# Crystals of space group P4/mmm that contain carbon screened for a given density of states near the Fermi level

We searched 14 crystals of space group P4/mmm that contain carbon for one with a density of states near the Fermi level of 0.74 states/eV per atom, within 0.01 states/eV per atom, calculating the density of states near the Fermi level of each candidate in turn with AM05 in VASP. For all candidates, the mean atomic mass was available in advance, as listed in the following table.

| candidate | mean atomic mass (u) |
|---|---|
| ZrInCN | 58.02 |
| HfNbC2 | 73.85 |
| HfTaC2 | 95.87 |
| HfNbCN | 74.35 |
| TaVC2 | 63.98 |
| TiInCN | 47.18 |
| CrInCN | 48.21 |
| CoNiC2 | 35.41 |
| ZrHfCN | 73.93 |
| TiNbAsC | 56.93 |
| TiNbPC | 45.94 |
| MgAlNi6C2 | 42.75 |
| TiNbCN | 41.70 |
| HfTiCN | 63.09 |

The choice of the next candidate followed earlier results for crystals of space group P4/mmm that contain carbon, in which a higher mean atomic mass was mostly accompanied by a lower density of states near the Fermi level. The first candidate was MgAlNi6C2, whose density of states near the Fermi level came out at 0.53 states/eV per atom. The result was below the target, and we moved to a lower mean atomic mass with CoNiC2 (35.41 u), which gave 0.73 states/eV per atom. This was the crystal in question, found after two runs.